Target: a uniaxial stress of -1.95 GPa for GaInN2 (P-4m2), within 0.40 GPa. Setting: strain along [100] under uniaxial stress. Method: PBE in Quantum ESPRESSO. Calculations are available only at -2, -1, +1 and +2 %.

At +2 %, the result is 3.68 GPa.

Because more stretching needs more tensile stress, a result that is too high points to -1 %. That setting gives -1.98 GPa. This is within the tolerance of the target, so the search stops.